For TaNbAs2 (Imm2), the biaxial strain in the (001) plane is adjusted until the mean nearest-neighbour distance comes to 2.6053 Å, within 0.0020 Å. The mean nearest-neighbour distance is calculated with HSE06 in VASP 6.6.1. Runs are available only at -2.4, -1.2, 0, +1.2 and +2.4 %.

The first run, at 0 %, gives 2.5995 Å. So far the result is too low. Because stretching a crystal usually moves its atoms apart, the search moved to +2.4 %. That run gave 2.6107 Å. The last two runs, joined by a straight line, point to about +1.2 %. The next run is at +1.2 %, the nearest setting. It gives 2.6047 Å. No further runs are needed. The tolerance is met.